Locating the share of Gd replaced by Y at which GdScO3 (Pnma) reaches a target longitudinal speed of sound

Using PBEsol in the unnamed code, we look for the share of Gd replaced by Y at which the longitudinal speed of sound of GdScO3 (Pnma) equals 7.33 km/s to within 0.05 km/s. We can run the calculation at 0, 25, 50, 75 and 100 %, and at no other setting.

The search begins at 50 %, with a result of 7.01 km/s. The value is below the target. With only one point we cannot tell the direction, so we try 0 % next and get 6.53 km/s. The last two points, joined by a straight line, suggest about 83 %. We take the nearest available setting, 75 %, which gives 7.30 km/s. The result lies within the tolerance, which completes the search after three runs.

All runs from this section are summarised below, listed in the order in which they were done.

| share replaced (%) | longitudinal speed of sound (km/s) |
|---|---|
| 50 | 7.01 |
| 0 | 6.53 |
| 75 | 7.30 |